We look for the biaxial strain in the (001) plane at which TaNbW2 (P2/m) has a density of 15.964 g/cm³. A difference of 0.020 g/cm³ is allowed. The runs use r2SCAN in VASP 6.6.1. We can only run the calculation at -2.4, -1.6, -0.8 and 0 %. No other settings are available.

We begin with 0 % and obtain 15.852 g/cm³.
From physics we know that stretching a crystal usually lowers its density. The current value is too low, so we move to -0.8 %. The result is 15.930 g/cm³.
The step helped, but too little. A run further on, at -2.4 %, gives 16.094 g/cm³.
The runs at -2.4 % and -0.8 % bracket the target. The next run is at -1.6 %, in between. The result is 16.010 g/cm³.
There is no setting between -1.6 % and -0.8 %. The target, 15.964 g/cm³, falls between their results, but neither is close enough. The best we can do is -0.8 %, which gives 15.930 g/cm³. If the value changed linearly between the two, it would reach the target at about -1.14 %.

The table below lists all runs in the order they were made.

```
strain (%)  density (g/cm³)
0                    15.852
-0.8                 15.930
-2.4                 16.094
-1.6                 16.010
```